For CoRh (WC type), we look for the thickness of a film with (11-20) faces that brings the density of states near the Fermi level to 1.54 states/eV per atom, to within 0.01 states/eV per atom, using vdW-DF-cx calculations in SIESTA. The geometries come from an earlier relaxation with PBEsol. The available settings are limited to 3.9, 5.2, 6.5 and 7.9 Å.

The search opens with a run at 7.9 Å. The result is 1.69 states/eV per atom.

Run one used an extreme setting, and its value was too high. That leaves settings on one side only, and 5.2 Å comes next, giving 1.59 states/eV per atom.

Still not far enough, although the direction was right. At 3.9 Å, the result is 1.54 states/eV per atom.

Close enough to 1.54 states/eV per atom, so no further runs are needed.